Tuning the volume per atom of PtSeO (P3m1) by share of Se replaced by S

Goal: find the share of Se replaced by S at which PtSeO (P3m1) has a volume per atom of 15.549 Å³, within 0.050 Å³. We use rVV10 calculations in the unnamed code. The data set covers 0, 25, 50, 75 and 100 % and no other settings.

We start at 100 %. This gives 14.814 Å³.

At the end setting of the first run, the value was too low. So the search can only move one way. 75 % comes next, with a result of 15.095 Å³.

The last two runs give a linear estimate of about 35 %. The next run is at 25 %, the nearest available setting. It gives 15.568 Å³.

That is within the tolerance. In total the search took three runs.